At which strain along [010] under uniaxial stress does TiAl6W (C2/m) reach a density of states near the Fermi level of 0.37 states/eV per atom, within 0.01 states/eV per atom? Runs with PBEsol in VASP answer this. We can compute at -1.5, 0, +1.5 and +3 %, and at no setting in between.

The first calculation, at 0 %, returns 0.24 states/eV per atom. Below target. One run does not show which way to go, so +1.5 % is tried next: 0.28 states/eV per atom. Still short of the target. Further on, at +3 %: 0.37 states/eV per atom. Close enough to the target of 0.37 states/eV per atom. Search finished.